Using FLEUR MaX-R8.1 with LDA (VWN), we determined which biaxial strain in the (0001) plane brings the maximum atomic spin moment of FeCoNi2 (R-3m) to 2.240 μB, allowing a deviation of 0.005 μB. Prior to these calculations, the geometries were optimised with PBEsol. Runs are available at -1.5, -1, -0.5 and 0 % and at no other settings.

We began at -1 %, which yields 2.166 μB.
Since the first value is below the target and its dependence on the setting is not yet known, a second run at 0 % was made. The result is 2.238 μB.
As this falls within the tolerance, the search stops, having taken two runs in total.